**Which of the films that contain hafnium has the wanted density of states near the Fermi level**

The target is a density of states near the Fermi level of 0.6 states/eV per atom, within 0.1 states/eV per atom. There are 9 films that contain hafnium to choose from. Each is calculated in turn with PBE in CP2K 2026.2. The mean nearest-neighbour distance of every candidate is known from earlier calculations. We list them below.

| candidate | crystal structure | film | mean nearest-neighbour distance (Å) |
|---|---|---|---|
| HfTiSi2(100) | Pmn2_1 | 7.4 Å | 2.499 |
| LiHf3Ge2(101) | – | 8 Å, Li at the surface | 2.714 |
| HfTa2C3(10-10) | P-3m1 | 8.3 Å | 2.081 |
| Hf2TiNi3(010) | – | 15 Å, Ti at the surface | 2.579 |
| HfSi(010) | Pnma | 5.6 Å | 2.539 |
| Hf3Sb(0001) | P6_3/mmc | 5.1 Å | 3.008 |
| ZrHfC2(110) | P4/mmm | 9.3 Å | 2.274 |
| HfCo2Si2(100) | I4/mmm | 7.4 Å | 2.338 |
| HfNi4Si2Ge(001) | – | 12 Å, Hf at the surface | 2.328 |

Among films that contain hafnium, a larger mean nearest-neighbour distance mostly goes with a higher density of states near the Fermi level. This follows from earlier results and guides the search.

1. First, HfTa2C3(10-10) is calculated. The result is 0.3 states/eV per atom.
2. The value falls short of the target. HfNi4Si2Ge(001), whose mean nearest-neighbour distance is larger at 2.328 Å, is calculated next. It gives 0.5 states/eV per atom.

The value fits the target within the tolerance. The search ends after two runs.